# Finding the share of Ga replaced by Al that gives Ga3In4As7 (C2) the lattice parameter b I want

To find the share of Ga replaced by Al at which Ga3In4As7 (C2) has a lattice parameter b of 5.9929 Å (within 0.0009 Å), I ran a series of PBE calculations with CP2K. We can run the calculation at 0, 33.3, 66.7 and 100 % and at no other setting.

A first calculation at 33.3 % comes out at 6.0079 Å.

The result lies above the target, and a second run at 100 % is needed to see which way the value moves. It comes out at 5.9930 Å. That is within the tolerance of the target, so the search stops here.